The biaxial strain in the (001) plane needed for a chosen mean nearest-neighbour distance in K2TaNbO6 (Fm-3m)

Target: a mean nearest-neighbour distance of 2.14 Å for K2TaNbO6 (Fm-3m), with a tolerance of 0.01 Å. We vary the biaxial strain in the (001) plane and calculate each case with PET-OMat-S in UPET 0.3.1. Only -2.4, -1.6, -0.8 and 0 % are possible settings for a run here.

At 0 % the result is 2.18 Å. The current value is too high, and stretching a crystal usually moves its atoms apart. So the next run uses -0.8 %. The result is 2.17 Å. We moved toward the target but not far enough. The next run, at -1.6 %, gives 2.16 Å. Good direction, not there yet. Going further to -2.4 % gives 2.14 Å. That lands within the tolerance around the target 2.14 Å, and we stop.